Selection of a crystal from crystals that contain palladium by its volume per atom

This search covers 12 crystals that contain palladium. It looks for a volume per atom of 13.636 Å³, within 0.200 Å³. Each run is an r2SCAN calculation in the unnamed code for a single candidate.

Known mean atomic masses of the candidates:

| candidate | structure | mean atomic mass (u) |
|---|---|---|
| Lu2Ga8Pd | P4/mmm | 92.19 |
| Sr2PdO3 | Immm | 54.94 |
| PdSe | NiAs type | 92.70 |
| InAu2PdSb | P3m1 | 147.39 |
| Zr4PdPt3Ge4 | P-43m | 112.26 |
| MnNi4Pd2Pt | P4mm | 87.20 |
| Ti2ZnPd | P4/mmm | 66.88 |
| CoPd3Si2Ge2 | Pm | 72.45 |
| Pd2Mo | I4/mmm | 102.93 |
| Pd2Ru2SiGe | P-6m2 | 85.95 |
| PdPtSi2 | P2_1/m | 89.42 |
| Ni3PdSiGe3 | Pm | 66.06 |

Earlier results for crystals that contain palladium show a trend. Those with a higher mean atomic mass mostly have a larger volume per atom. This guides the choice of candidates.

1. Run 1: Pd2Mo. Result: 15.086 Å³.
2. Too high. The next pick is PdPtSi2, whose mean atomic mass is lower, at 89.42 u. It gives 14.931 Å³.
3. The value lies above the target. So the next candidate should have a lower mean atomic mass. CoPd3Si2Ge2 is chosen, at 72.45 u. Its result is 14.563 Å³.
4. Since the value is too high, Ni3PdSiGe3 follows. Its mean atomic mass of 66.06 u is lower. The calculation gives 13.682 Å³.

The tolerance is met. This crystal is the result of the search.